We want the biaxial strain in the (0001) plane at which Ti2O (CdI2 type) has a density of 5.21 g/cm³, within 0.02 g/cm³. To find it, runs are made with PBE in CP2K. A run may be requested at -4.5, -3, -1.5 and 0 %, but not at any other setting.

A first calculation at 0 % yields 5.00 g/cm³. The current value is too low. It is known that stretching a crystal usually lowers its density, so the appropriate next step is −1.5 %, for which the value is 5.11 g/cm³. Drawing a straight line through the last two results, we expect the target at about −2.9 %. The nearest setting we can use is −3 %. It gives 5.21 g/cm³. The value lies inside the tolerance, so the search finishes with three runs.